Among 11 crystals of four elements, we look for a minimum direct gap of 2.1 eV, within 0.1 eV, and run PBEsol in Quantum ESPRESSO on one candidate at a time. Previous calculations supply the volume per atom for each candidate, listed here.

```json
[
  {"candidate": "GaInBP3", "structure": "P3m1", "volume per atom (Å³)": 18.75},
  {"candidate": "Ba2YNbO6", "structure": "P4/mmm", "volume per atom (Å³)": 14.95},
  {"candidate": "SrTiBi2O6", "structure": "R32", "volume per atom (Å³)": 16.13},
  {"candidate": "ZnIn4P4S", "structure": "R3m", "volume per atom (Å³)": 24.25},
  {"candidate": "Al2GaSbP2", "structure": "I-4m2", "volume per atom (Å³)": 22.92},
  {"candidate": "KLaC2O6", "structure": "Cm", "volume per atom (Å³)": 13.34},
  {"candidate": "CsLiTa2O6", "structure": "P4/mmm", "volume per atom (Å³)": 12.91},
  {"candidate": "YGa2InN4", "structure": "P-42m", "volume per atom (Å³)": 13.83},
  {"candidate": "BaSrHf2O6", "structure": "I-42m", "volume per atom (Å³)": 13.96},
  {"candidate": "AlB3PN3", "structure": "Cm", "volume per atom (Å³)": 9.88},
  {"candidate": "Sc2AlInN4", "structure": "P-4m2", "volume per atom (Å³)": 13.47}
]
```

Among crystals of four elements, a larger volume per atom mostly goes with a smaller minimum direct gap, according to earlier results. The search uses this to pick the next candidate.

Our first calculation, on BaSrHf2O6, returns 4.0 eV.

Since the value lies above the target, we choose a larger volume per atom and calculate GaInBP3 (18.75 Å³), which gives 0.2 eV.

From a linear estimate, the target lies at a volume per atom of about 16.36 Å³. Among the candidates left, SrTiBi2O6 is closest with 16.13 Å³, giving 0.7 eV.

Since the value lies below the target, we choose a smaller volume per atom and calculate Ba2YNbO6 (14.95 Å³), which gives 2.1 eV.

It is the crystal the search is after, so no further candidate is checked.